This search looks for the strain along [110] under uniaxial stress giving LaTa2AgO7 (I-4m2) a uniaxial stress of 2.2 GPa, with a tolerance of 0.3 GPa. Each run is a PET-MAD-S 1.6 calculation in UPET 0.3.1. We can run at -2, -1, +1 and +2 % and at no other settings.

Starting at -2 %, the result is -3.0 GPa. Current result too low. Physically, more stretching needs more tensile stress. That points towards +1 %, which returns 1.5 GPa. The last step went the right way but not far enough, so the next run is at +2 %, further on. It gives 3.1 GPa. Search ends without a match. The target of 2.2 GPa falls between the results for +1 % and +2 %, adjacent settings, and both miss by more than the tolerance. Best available: +1 %, giving 1.5 GPa. Linear interpolation puts the target at roughly +1.4 %.